The task is to find the pressure at which the change in volume per atom of W2MoO9 (Cmmm) reaches -2.8 %, within 0.2 %. Calculations with RPBE in SIESTA answer this. Calculations are available only at 2.5, 5, 7.5 and 10 GPa.

The search starts at 2.5 GPa. The result is -1.5 %.

The first run used an extreme setting. Its value was too high. Only settings on one side remain. The next run uses 5 GPa. It gives -2.8 %.

The result matches the target of -2.8 % within the tolerance. No further run is needed.